Calculations with r2SCAN in the unnamed plane-wave code are used, one candidate at a time, to find which of 11 crystals that contain silicon has a Young's modulus of 65.5 GPa to within 10.0 GPa. From earlier calculations, the volume per atom is available for every candidate. These values appear in the table that follows.

| candidate | structure | volume per atom (Å³) |
|---|---|---|
| VRuSi | half-Heusler | 15.298 |
| Hf2SiGeO8 | Cmmm | 10.535 |
| SiSn4 | R-3m | 32.051 |
| W2SiC | P4/mmm | 13.021 |
| Si4SnC5 | I-4m2 | 11.342 |
| Si3SnO8 | P2/m | 8.788 |
| Si2Ge3C | I-4m2 | 18.004 |
| Mg2SiSnN4 | I-4 | 12.178 |
| SrSi2 | R-3m | 24.911 |
| ZnFe2Co4Si | P4/nmm | 11.064 |
| VSi2 | P6_422 | 12.492 |

Earlier results for crystals that contain silicon show that those with a larger volume per atom mostly have a lower Young's modulus. This guides the choice among the candidates.

The first candidate is Si2Ge3C, with a Young's modulus of 178.8 GPa. With the value too high, SrSi2 follows, having a larger volume per atom of 24.911 Å³. It gives 109.5 GPa. Linear estimation from the last two results gives a volume per atom of about 29.296 Å³. Of the remaining crystals, SiSn4, at 32.051 Å³, lies nearest, and it yields 71.1 GPa. Here the tolerance is met, and this crystal is the one that was looked for.